The biaxial strain in the (001) plane that gives CdTe (zinc blende) a chosen in-plane stress

The task is to find a biaxial strain in the (001) plane for CdTe (zinc blende). At that biaxial strain in the (001) plane, the in-plane stress should be 0.6 GPa, within 0.1 GPa. Calculations with r2SCAN+D3(BJ) in GPAW 26.7.0 answer this. The settings at which a calculation may be performed are restricted to -1.5, -0.75, +0.75 and +1.5 %.

The first run is at -0.75 %. It gives -0.3 GPa. So far the result was too low. It is known that more stretching needs more tensile stress. That pointed to +1.5 % as the next setting. The run gave 0.6 GPa. The target is met within the tolerance. That ends the search after two runs.